The task: find the pressure at which Al2GaIn4P7 (R3m) has a density of 4.128 g/cm³, within 0.005 g/cm³. We use PBEsol in VASP for each run. Keep the available settings in mind. They are 0, 0.5, 1 and 2 GPa, and nothing in between.

At 0 GPa, the first run gives 4.098 g/cm³.

With the value too low, we look to what we know: pressure raises the density. This points to 1 GPa, which gives 4.152 g/cm³.

The linear estimate from the last two runs is about 0.56 GPa. The nearest setting is 0.5 GPa. There we get 4.125 g/cm³.

That is within the tolerance, so the search stops here.